For Zr (hcp), which uniaxial strain along z gives a pressure of 2.6 GPa, within 0.1 GPa? Each run is an r2SCAN calculation in the unnamed plane-wave code. The calculations can be done at -3, -2.5, -2, -1.5, -1 and -0.5 % and at no other setting.

A first calculation at -2 % yields 2.1 GPa. Because stretching a crystal lowers the pressure in it and the current value is too low, the next setting to try is -3 %. This yields 3.2 GPa. By a linear estimate the target lies near -2.45 %. The nearest setting available is -2.5 %. Result: 2.6 GPa. This lies within the tolerance. The search ends.